The aim is to find the biaxial strain in the (001) plane at which the minimum direct gap of C (diamond) equals 5.690 eV to within 0.020 eV. Calculations were performed with GFN1-xTB in tblite. The computed settings are restricted to -3, -2, -1 and 0 %.

A first run was made at 0 %. It gives 6.040 eV.

A value that is too high at the very end of the range leaves only the settings on one side to be tried, and the search accordingly moved to -1 %, where the result was 5.927 eV.

The last two results, connected by a straight line, meet the target at about -3.1 %. At -3 %, the closest available setting, the result is 5.694 eV.

This value lies within the tolerance of the target, and the search stops here.